### Which of the crystals that contain zirconium has the wanted formation energy

One candidate at a time, PBEsol calculations in CP2K 2026.2 give the formation energy of 12 crystals that contain zirconium, until one reaches -0.8879 eV/atom within 0.1000 eV/atom. Earlier calculations give the volume per atom of each candidate:

<table>
<tr><th>candidate</th><th>volume per atom (Å³)</th></tr>
<tr><td>ZrHfN2 (R3m)</td><td>14.7</td></tr>
<tr><td>Ba2ZrVO6 (P4/mmm)</td><td>13.5</td></tr>
<tr><td>SrZrO3 (Amm2)</td><td>14.3</td></tr>
<tr><td>Sr2ZrTiO6 (Fm-3m)</td><td>13.0</td></tr>
<tr><td>ZrHf2CN (R3m)</td><td>14.4</td></tr>
<tr><td>Mg2ZrHfO6 (I4/m)</td><td>12.3</td></tr>
<tr><td>ZrTiO4 (C2/m)</td><td>12.9</td></tr>
<tr><td>SrZr2PbO6 (P4/mmm)</td><td>14.4</td></tr>
<tr><td>ZrHfSe2S2 (C2)</td><td>29.9</td></tr>
<tr><td>Zr2TiN3 (P2_1/m)</td><td>11.1</td></tr>
<tr><td>ZrCd2 (I4/mmm)</td><td>20.6</td></tr>
<tr><td>ZrPd2Si2 (I4/mmm)</td><td>15.7</td></tr>
</table>

Previous work on crystals that contain zirconium shows that their volumes per atom and formation energies mostly increase together, which guides the selection. The first candidate is ZrCd2, with a formation energy of -0.1556 eV/atom. To lower the result, we choose ZrHfN2, whose volume per atom of 14.7 Å³ is smaller. The calculation gives -1.6130 eV/atom. The last two results, joined by a straight line, reach the target at a volume per atom of about 17.6 Å³. Next comes ZrPd2Si2, the closest left at 15.7 Å³, which gives -0.8546 eV/atom. With a value this close to the target of -0.8879 eV/atom, this crystal is the answer, found after three runs.